**Finding the pressure that gives AlB7P8 (Imm2) the wanted lattice parameter a**

The task is to find out at which pressure the lattice parameter a of AlB7P8 (Imm2) equals 3.266 Å, within 0.001 Å, using calculations with PBE+D3(BJ) in VASP. We can only run the calculations at the following settings: 0, 0.5, 1 and 1.5 GPa. Values in between are not available.

Our first run is at 0 GPa. It gives 3.270 Å.

The current result is too high. We can use what we know, namely that pressure usually shortens the lattice parameters, to pick 1 GPa as the next setting. It gives 3.262 Å.

If we draw a straight line through the last two results, it hits the target at about 0.50 GPa. We run the nearest available setting, 0.5 GPa, and get 3.266 Å.

Good, that lies within the tolerance of the target value. The search ends here.

Below you will find all of the runs above, listed in the order in which they were done.

| pressure (GPa) | a (Å) |
|---|---|
| 0 | 3.270 |
| 1 | 3.262 |
| 0.5 | 3.266 |